Which of 8 crystals of the WC type has a density of 16.7 g/cm³, within 0.4 g/cm³? Candidates are calculated one after another with PBEsol+D4 in GPAW. For each candidate, the known mean atomic mass is given in the following table.

| candidate | mean atomic mass (u) |
|---|---|
| TiAu | 122.4 |
| MoP | 63.5 |
| PtMo | 145.5 |
| WC | 97.9 |
| TiAl | 37.4 |
| TiO | 31.9 |
| CuO | 39.8 |
| TaN | 97.5 |

The choice is guided by a trend seen in earlier results for crystals of the WC type: the mean atomic mass and the density mostly rise together.

The first candidate is TiAl, with a density of 3.9 g/cm³. Since the value is too low, PtMo is calculated next for its higher mean atomic mass of 145.5 u. The result is 16.4 g/cm³. This crystal is therefore the one that was sought, and the search ends.